Effective electron mass of crystals of space group I4/mmm that contain fluorine: locating a target value

Search among 13 crystals of space group I4/mmm that contain fluorine for an effective electron mass of 0.37 mₑ, within 0.02 mₑ. Each candidate is calculated separately with r2SCAN, using VASP. The following table lists the band gap of each candidate, known from earlier calculations.

```
candidate     band gap (eV)
Al2ClF5               5.611
K3ScCl4F2             4.906
Rb2HgF4               2.351
Cs2InAgCl4F2          1.971
Cs2SiCl2F4            6.208
ScAg3Cl4F2            3.030
Ag5Br4F               0.612
Ag5Cl4F               0.799
Bi2Cl5F               1.664
Cd4CF4                1.673
Ag5I4F                0.705
ScAlTl2F8             4.810
Na5Cl4F               5.042
```

Earlier results for crystals of space group I4/mmm that contain fluorine show that those with a larger band gap mostly have a larger effective electron mass. This guides the choice of the next candidate.

First candidate: Rb2HgF4, with 0.63 mₑ. Too high. Next is a crystal with a smaller band gap, namely Cd4CF4 (1.673 eV), which gives 0.23 mₑ. Fitting a straight line to the last two results gives a band gap of roughly 1.910 eV. Of those left, Cs2InAgCl4F2 (1.971 eV) is nearest, and its value is 0.37 mₑ. The result is within the tolerance, so this is the crystal that was looked for.